Selecting from crystals that contain oxygen by density

The task is to find, among 13 crystals that contain oxygen, a crystal whose density is 5.799 g/cm³, to within 0.100 g/cm³. Each candidate is calculated in turn with PBE+U in SIESTA. For each candidate we already know the mean atomic mass, as the following table shows.

| candidate | mean atomic mass (u) |
|---|---|
| Sr3Ti2PbO9 (P4/mmm) | 47 |
| BaSrVSnO6 (P3m1) | 49 |
| TaNbO5 (C2/m) | 51 |
| Ti2GeO6 (C222) | 29 |
| HfSi2SnO8 (Immm) | 40 |
| Li2PdP2O7 (Imma) | 25 |
| Na4VInO6 (Cm) | 29 |
| Hf2SiSnO8 (I-4m2) | 53 |
| Cu2O (Pn-3m) | 48 |
| MgTi2CdO6 (R3) | 33 |
| SrCaSn2O6 (Imm2) | 46 |
| Ba2TiSnO6 (Amm2) | 54 |
| Li4VInO6 (Cm) | 24 |

The choice is guided by earlier results for crystals that contain oxygen. In these, a higher mean atomic mass mostly comes with a higher density.

Our first choice is Li2PdP2O7, and its density turns out to be 3.156 g/cm³. Below the target: a higher mean atomic mass is needed, and SrCaSn2O6, at 46 u, gives 5.588 g/cm³. A linear estimate from the two most recent results suggests a mean atomic mass of roughly 48 u. The closest candidate left is Cu2O, at 48 u, which yields 5.821 g/cm³. Since the result lies within the tolerance of the target, this is the crystal we were searching for.